# Adjusting the biaxial strain in the (001) plane to bring AlAs (zinc blende) to a target minimum direct gap

The task is to find the biaxial strain in the (001) plane for which the minimum direct gap of AlAs (zinc blende) equals 2.442 eV, allowing 0.020 eV. Runs are done with G0W0@PBE in ABINIT. These calculations use geometries relaxed earlier with PBE. Only -1, -0.5, 0, +0.5 and +1 % can be run, and nothing else is available.

Starting at -0.5 % gives 2.502 eV. Since the value is too high and one run cannot show the trend, a run at 0 % follows. It gives 2.473 eV.

From a linear estimate the target lies at about +0.53 %. The run at +0.5 %, as near as is available, gives 2.395 eV. Neither 0 % nor +0.5 % is within tolerance, though the target (2.442 eV) lies between their results and the two are neighbouring settings. The closer of the two is 0 %, with 2.473 eV. By straight-line interpolation the target would be reached near +0.20 %.